**On the biaxial strain in the (001) plane required for a given minimum direct gap in Sn2P2O7 (P2_1/c)**

At which biaxial strain in the (001) plane does the minimum direct gap of Sn2P2O7 (P2_1/c) reach 4.31 eV, within 0.01 eV? This was determined by HSE06@PBE calculations in GPAW. All calculations start from structures relaxed with PBEsol. Runs can be carried out at -1.5, -1, -0.5 and 0 % and at no other settings.

The search begins at 0 %, where the result is 4.34 eV.

With the first run at the outermost setting and its value too high, only settings on the opposite side are left to consider. The next run, at -1 %, gives 4.27 eV.

Fitting a straight line to the two most recent points suggests about -0.43 %. The closest setting that can be used is -0.5 %, where the result is 4.31 eV.

The result is within the tolerance, so no further runs are needed. The search required three runs in total.